Calculations with HSE06, run in VASP, are used here to find the biaxial strain in the (0001) plane that brings the minimum direct gap of Mg2TiGeO6 (R3) to 5.207 eV within 0.009 eV. Structural relaxation was done beforehand, with LDA. Runs are possible at -3, -2, -1 and 0 %, and at no other settings.

To begin with, a calculation at −2 % yields 5.267 eV. Too high, then. To learn which way the value moves, a second calculation at 0 % follows, and it yields 5.144 eV. By a linear estimate from the last two runs, the target lies near −1.0 %. The run at −1 %, the nearest setting available, gives 5.208 eV. Close enough: the search is complete.